The aim of this search is to find which of 14 crystals that contain lutetium has a mean nearest-neighbour distance of 2.0515 Å, within 0.0400 Å. The mean nearest-neighbour distance is calculated with PBEsol in VASP for one candidate at a time. Each candidate's mean atomic mass is known from the outset and is listed below.

\begin{tabular}{lrr}
\hline
candidate & structure & mean atomic mass (u) \\
\hline
LuGaO3 & R3m & 58.54 \\
Lu2S3 & R-3c & 89.22 \\
LuScC3N6 & Cm & 30.91 \\
LuBS3 & R-3c & 56.39 \\
CsLuHf2O6 & Pmm2 & 76.09 \\
LuTaO4 & Immm & 69.99 \\
LuTi2S4I & P4/mmm & 65.73 \\
Rb2LuYMg8Sb8 & C2/m & 80.17 \\
LuSc & WC type & 109.96 \\
LuSF & R-3m & 75.34 \\
NaLuPd6O8 & Pm-3 & 60.28 \\
LuZnSn & half-Heusler & 119.69 \\
LuYNi2Sb2 & P-4m2 & 104.13 \\
Ba2LuAg3O6 & P4/mmm & 72.44 \\
\hline
\end{tabular}

For crystals that contain lutetium, it is known from earlier results that the mean atomic mass and the mean nearest-neighbour distance mostly rise together: those with a higher mean atomic mass tend to have a larger mean nearest-neighbour distance. This served as a guide in choosing.

As a starting point, LuTi2S4I is calculated, giving a mean nearest-neighbour distance of 2.4350 Å. The value exceeds the target, and the search therefore moves to a lower mean atomic mass. For LuBS3, with a mean atomic mass of 56.39 u, the result is 1.9839 Å. A linear estimate from the two most recent results places the target near a mean atomic mass of 57.79 u. Among the crystals left, LuGaO3, with 58.54 u, is closest and yields 2.0710 Å. The result agrees with the target of 2.0515 Å within the tolerance, and the search among the crystals ends here.